**Tuning the lattice parameter c of Al2CO (P-6m2) by pressure**

This search looks for the pressure that brings the lattice parameter c of Al2CO (P-6m2) to 4.0508 Å. A deviation of up to 0.0020 Å is accepted. All runs use PBEsol in VASP 6.6.1. Calculations could be carried out at 0, 3, 6 and 9 GPa and at no other settings.

A first calculation at 0 GPa returns 4.0664 Å. The value obtained so far is too high. Since pressure usually shortens the lattice parameters, the search moves to 6 GPa. This run gives 4.0337 Å.

A straight line through the last two runs reaches the target at about 2.9 GPa. The nearest available setting is 3 GPa. It gives 4.0497 Å. The result is within the tolerance. No further runs are needed.